Which thickness of a film with (110) faces gives NaCl (rock salt) a mean nearest-neighbour distance of 2.733 Å, to within 0.006 Å? PET-MAD-S 1.6 runs in UPET 0.3.1 settle this. The accessible settings are limited to 4, 7.9, 11.9 and 15.8 Å.

The search starts at 15.8 Å, which gives 2.751 Å. The value from the first run, taken at an end of the range, is too high. This leaves the settings on one side only, and 7.9 Å comes next, giving 2.703 Å. The target lies between the results at 7.9 Å and 15.8 Å, so the next run is at 11.9 Å. It gives 2.734 Å. The target 2.733 Å is met within the tolerance, and the search ends.